The task here is to find the biaxial strain in the (001) plane at which NbNO (P2_1/c) has a density of 6.003 g/cm³, allowing 0.020 g/cm³ either way. The calculations use MACE-MPA-0 in MACE 0.3.16. The settings at which I am able to carry out runs are -1.5, 0, +1.5 and +3 %.

I start with a run at 0 % and obtain 6.105 g/cm³. My result is too high at this point. Since stretching a crystal usually lowers its density, the next setting should be +3 %. It gives 5.894 g/cm³. Fitting a straight line through the two latest runs, I estimate +1.5 %. At +1.5 %, the closest setting available, the value is 6.002 g/cm³. With this I have reached 6.003 g/cm³ within the tolerance, after three runs in all.